This example asks at which pressure the mean nearest-neighbour distance of Zn2TeSe (P-4m2) equals 2.479 Å, to within 0.004 Å. We answer it by calculations in VASP with PBEsol. Calculations are available only at the following settings: 0, 2, 4 and 6 GPa.

We start at 0 GPa and obtain 2.507 Å.

The value so far is too high. Since pressure usually brings the atoms closer together, the next setting should lie on the side this indicates, so we try 2 GPa. It gives 2.479 Å. This meets the target. At 2 GPa the value is 2.479 Å, and the search took two runs.